# Selecting from crystals of space group R3 by minimum direct gap

This entry identifies which of 11 crystals of space group R3 has a minimum direct gap of 3.57 eV, within 0.10 eV. It calculates the minimum direct gap for one candidate at a time with r2SCAN+D4 in the unnamed code. Earlier calculations provide the mean nearest-neighbour distance of every candidate. The table shows these values.

```
candidate,mean nearest-neighbour distance (Å)
AlGa4InP6,2.368
Mg5ZnSe6,2.516
AlGa4InAs6,2.458
AlGa4InSb6,2.659
Ag3SI,2.625
AlGa4InN6,1.932
K3SI,3.153
Li3SI,2.524
AlGa3O6,1.896
Mg5ZnS6,2.395
SiBPN4,1.492
```

In earlier results for crystals of space group R3, the minimum direct gap is mostly smaller when the mean nearest-neighbour distance is larger. The candidates are chosen with this in mind.

1. The first candidate is AlGa4InSb6. Its minimum direct gap is 0.28 eV.
2. Too low. A candidate with a smaller mean nearest-neighbour distance follows, namely AlGa3O6 at 1.896 Å, and yields 4.47 eV.
3. The last two results, joined by a straight line, point to a mean nearest-neighbour distance of about 2.060 Å. AlGa4InN6 (1.932 Å) lies nearest and gives 2.20 eV.

The search ends without a match. The results so far and the rule that guides the search place the wanted crystal at a mean nearest-neighbour distance between 1.896 Å and 1.932 Å, but no untried candidate falls in that range. The closest result belongs to AlGa3O6, at 4.47 eV.